Which of 14 crystals that contain arsenic has a band gap of 1.394 eV, within 0.050 eV? The band gap is calculated for one candidate at a time, with PBE+D3(BJ) in GPAW 26.7.0. Structure relaxation was done earlier, with PBEsol. Each candidate's mean atomic mass is known beforehand, as listed below.

| candidate | structure | mean atomic mass (u) |
|---|---|---|
| Ga2AsP | C2/m | 61 |
| Ga2In2SbAs3 | Pmm2 | 89 |
| AlGa2InBi2As2 | Pm | 106 |
| Ga3As2P | P3m1 | 65 |
| AlGa7As5P3 | Cm | 61 |
| KTl2AsO4 | I-42m | 73 |
| Ga3InAs3P | Pm | 72 |
| AlInSbAs | Ima2 | 85 |
| GaIn4Sb3As2 | Imm2 | 104 |
| AlGaIn2Sb2As2 | Pmm2 | 90 |
| Ga4As2PN | Aem2 | 59 |
| Al5AsP4 | Imm2 | 33 |
| Ga3SbAsP | P3m1 | 73 |
| Ga2AsP | I-42d | 61 |

Among crystals that contain arsenic, a higher mean atomic mass mostly goes with a smaller band gap, according to earlier results. The search made use of this. Ga3As2P is calculated first. Its band gap comes out as 0.885 eV. The result is below the target. So the next candidate has a lower mean atomic mass: Al5AsP4, at 33 u. It gives 1.413 eV. This crystal is the one sought. The search needed two runs in total.